Calculations with PBEsol in the unnamed plane-wave code were performed for one candidate at a time, in order to identify among 10 crystals of space group P6_3/mmc that contain silver one whose maximum zone-centre phonon frequency without LO shift is 158.0 cm⁻¹, within 20.0 cm⁻¹.

For each candidate, the volume per atom is known from previous calculations and is shown in the table below.

\begin{tabular}{lr}
\hline
candidate & volume per atom (Å³) \\
\hline
CoAgO2 & 10.710 \\
CdAgN & 15.211 \\
ZnAgN & 13.169 \\
TiAg3 & 16.650 \\
LaAgO2 & 18.934 \\
CuAgN & 12.488 \\
HfAg3 & 17.934 \\
LiAgGe & 16.351 \\
Ag3Pt & 16.146 \\
AgAuSe & 18.951 \\
\hline
\end{tabular}

In the search, use was made of the tendency, seen in earlier results for crystals of space group P6_3/mmc that contain silver, of a larger volume per atom to go mostly with a lower maximum zone-centre phonon frequency without LO shift.

For Ag3Pt, the first candidate, the calculation gave 190.8 cm⁻¹. Too high a result led to the choice of a crystal with a larger volume per atom, namely TiAg3 (16.650 Å³), which yielded 209.5 cm⁻¹. Contrary to expectation, the result for TiAg3 lies further from the target, so the volume per atom alone is not decisive. Further candidates were then calculated. As the value exceeded the target, HfAg3, whose volume per atom is larger at 17.934 Å³, was calculated next and gave 159.2 cm⁻¹. Since the result corresponds to the target of 158.0 cm⁻¹, this crystal was taken as the one sought.